We search 9 crystals of space group Pmm2 that contain indium for one with a density of states near the Fermi level of 0.405 states/eV per atom (to within 0.008 states/eV per atom), calculating candidates one by one with PBE in FLEUR. Before the calculations, the structures were relaxed using PBEsol.

Each candidate's mean atomic mass is already available, as shown below.

```
candidate  mean atomic mass (u)
ZnIn2Pd                     100
InBSbP                       70
LuYGa2In4                   108
InFePN                       54
La2Al3In                     79
AlInSbP                      74
AlInSbAs                     85
InAg5SnSb                   112
InAgAu2                     154
```

Among crystals of space group Pmm2 that contain indium, a higher mean atomic mass has mostly gone with a lower density of states near the Fermi level in earlier results. We use this to pick candidates.

Our first calculation, for ZnIn2Pd, yields 0.303 states/eV per atom. The result is below the target. Next is InBSbP, with a lower mean atomic mass of 70 u, giving 0.448 states/eV per atom. Drawing a straight line through the latest two results gives a mean atomic mass of about 79 u. We calculate La2Al3In (79 u) and obtain 0.537 states/eV per atom. Against expectation, La2Al3In moved the result away from the target. The mean atomic mass is clearly only part of the picture, and we continue. To bring the value down, the search moves to a higher mean atomic mass and takes AlInSbAs (85 u), which gives 0.398 states/eV per atom. This is the crystal we were after, which completes the search.